The aim here is to find the pressure for which BaCaHf2O6 (I-42m) has a mean nearest-neighbour distance of 2.1763 Å, to within 0.0009 Å. Calculations were carried out with Quantum ESPRESSO at the PBEsol level. Runs are available at 0, 1.5, 3 and 4.5 GPa and at no other settings.

A calculation at 0 GPa gives a value of 2.1823 Å.

The value obtained so far is too high. Since pressure usually brings the atoms closer together, the next run was made at 1.5 GPa, which gives 2.1762 Å.

The target of 2.1763 Å is met at 1.5 GPa, where the value is 2.1762 Å. This required two runs in total.